Which of 11 crystals that contain lead has a minimum direct gap of 2.743 eV, within 0.100 eV? Candidates were calculated one at a time using GLLB-SC in GPAW 26.7.0. All calculations used structures previously relaxed at the r2SCAN level.

The mean atomic mass was known for each candidate in advance:

| candidate | structure | mean atomic mass (u) |
|---|---|---|
| Pb2TeS | Cm | 143.5 |
| Si7PbC8 | P3m1 | 31.2 |
| HgPbS2 | P3m1 | 118.0 |
| ZrSn2PbO6 | Fm-3m | 63.2 |
| CdPbSeS | P6_3mc | 107.7 |
| CdPbS2 | P3m1 | 95.9 |
| K2PbF6 | Fm-3m | 44.4 |
| HgPbSeS | Pmm2 | 129.7 |
| ZrHfTiPb3O9 | P3m1 | 72.2 |
| HfTiPb2O6 | I4mm | 73.7 |
| PbZrO3 | P4mm | 69.3 |

Among crystals that contain lead, earlier data showed mean atomic mass and minimum direct gap mostly moving in opposite directions: a higher mean atomic mass usually meant a smaller minimum direct gap. Candidates were picked accordingly.

The first candidate was HgPbS2, with a minimum direct gap of 1.697 eV.

Too low. The next candidate, CdPbS2, had a lower mean atomic mass (95.9 u) and gave 3.091 eV.

A straight line through the last two results put the target at a mean atomic mass of about 101.4 u. Of the remaining candidates, CdPbSeS came nearest (107.7 u) and gave 2.336 eV.

The search was closed after three runs with no crystal found. The guiding rule and the results placed the required mean atomic mass between 95.9 u and 107.7 u. No remaining candidate had a mean atomic mass in that interval. The nearest value recorded was 3.091 eV, for CdPbS2.